We want the biaxial strain in the (001) plane at which ZrHfO4 (Pmmn) has a strain normal to the plane of 0.46 %, within 0.09 %. To find it, runs are made with PBEsol in VASP 6.6.1. Only the settings -2, -1, +1 and +2 % are available for calculation.

The search starts at +1 %. The result there is -0.40 %. The current value is too low. It is known that a crystal that is stretched in a plane usually gets thinner across it, so the appropriate next step is -2 %, for which the value is 0.96 %. From the last two runs, a linear estimate places the target near -0.9 %. The run at -1 %, the nearest available, yields 0.45 %. Since this is close enough to 0.46 %, the search ends at this point.